## Searching among crystals of space group I-4 for a prescribed band gap

To identify, among 9 crystals of space group I-4, a crystal with a band gap of 3.0 eV to within 0.1 eV, AM05 calculations in SIESTA are carried out for one candidate after another. The geometries used here are those obtained from an earlier relaxation with PBE.

The mean atomic mass is already known for every candidate and is listed in the following table.

```
candidate  mean atomic mass (u)
HfNbGe2O8                 45.39
HfTiGe2O8                 41.63
Al4GaP5                   33.25
Al2GaBN4                  23.82
Al4GaSb5                  78.65
Al4GaAs5                  55.23
HfGe2SnO8                 47.54
Ta5Nb5Si6                 96.11
SiO2                      20.03
```

Which candidate to try is decided with reference to crystals of space group I-4, for which earlier work shows that a higher mean atomic mass is mostly accompanied by a smaller band gap. We begin with HfNbGe2O8, which gives 0.0 eV. Being too low, the result points towards a lower mean atomic mass. The choice falls on SiO2 (20.03 u), which gives 6.1 eV. Joining the last two results by a straight line suggests a mean atomic mass near 32.92 u. Among those left, Al4GaP5 (33.25 u) is the nearest and gives 1.6 eV. The two most recent results, taken as lying on a straight line, indicate a mean atomic mass of approximately 29.14 u. Al2GaBN4, with 23.82 u, is closest to this and yields 3.0 eV. This is the crystal that was looked for, and no further candidates need be examined.